We look among 13 films with (11-20) faces for one with an electron affinity of 2.313 eV, to within 0.100 eV. Each candidate is calculated separately with PBE in GPAW 26.7.0. The band gaps of the candidates, known from earlier calculations, are as follows:

```
candidate        crystal structure    film  band gap (eV)
Ga2BAs3(11-20)                P3m1   3.9 Å          1.661
MgO(11-20)                P6_3/mmc   5.3 Å          2.986
LiCuCl2(11-20)                P3m1   3.9 Å          2.499
InAs(11-20)               wurtzite   6.6 Å          1.067
CsRbI2(11-20)                 R-3m  10.8 Å          3.430
GeSn2C(11-20)                  R3m   4.0 Å          0.498
AlInSbAs(11-20)                R3m   6.5 Å          0.238
GeSnTeS(11-20)                 R3m   6.3 Å          0.605
Cs2O(11-20)                   R-3m   6.4 Å          0.623
CdMoSnO6(11-20)               P312   5.3 Å          2.457
Ga2SiTe(11-20)                P3m1   8.3 Å          0.920
NaHClF(11-20)                  R3m   8.1 Å          4.931
Ge4SnC(11-20)                 P3m1   7.8 Å          0.175
```

In earlier results for films with (11-20) faces, candidates with a larger band gap mostly showed a smaller electron affinity. That trend guides the selection here. The first candidate is LiCuCl2(11-20), and its electron affinity comes out at 2.630 eV. To bring the value down toward the target, we try a larger band gap. MgO(11-20), at 2.986 eV, gives 2.360 eV. This crystal meets the target of 2.313 eV within the tolerance, so it is the one we were looking for, found after two runs.